# Biaxial strain in the (0001) plane as a handle on the minimum direct gap of AlInP2 (P3m1)

For AlInP2 (P3m1), the task is to tune the biaxial strain in the (0001) plane until the minimum direct gap is 2.03 eV to within 0.01 eV. The calculations were done with SCAN in VASP 6.6.1. The calculations can only be done at -4.5, -3, -1.5 and 0 %. Any answer has to come from that set.

Starting at -3 %, the result is 1.89 eV. That's too low, and from one run there's no telling which way to go, so the second run is at -4.5 %. It gives 1.68 eV. Drawing a straight line through the last two results puts the target at roughly -2.0 %. The closest available setting, -1.5 %, gives 2.01 eV. The value moved towards the target without reaching it, so 0 %, further along, is next. It comes out at 2.03 eV. Good enough, as it's inside the tolerance, and the search ends there.